Here we search for the share of Sc replaced by Al that brings the band gap of YSc5N6 (C2/m) to 1.50 eV, to within 0.10 eV. Each trial is a calculation with SCAN in VASP. The structures used here were not relaxed with the same method but had been relaxed beforehand with r2SCAN. Only 0, 20, 60, 80 and 100 % are available as settings for the runs, and any answer must be chosen from among them.

The first run is made at 100 % and gives a value of 2.41 eV.

Since the first run sat at the edge of the available settings and its value was too high, all remaining candidates lie on one side. Of these, 80 % comes next, and it gives 1.81 eV.

Since the direction was right but the distance too small, the next run is at 60 %, which yields 1.43 eV.

This is close enough to 1.50 eV to count as a match, so no further runs are needed. In total we made three runs.

By interpolating between our results, we find that exactly 1.50 eV corresponds to about 63.7 %.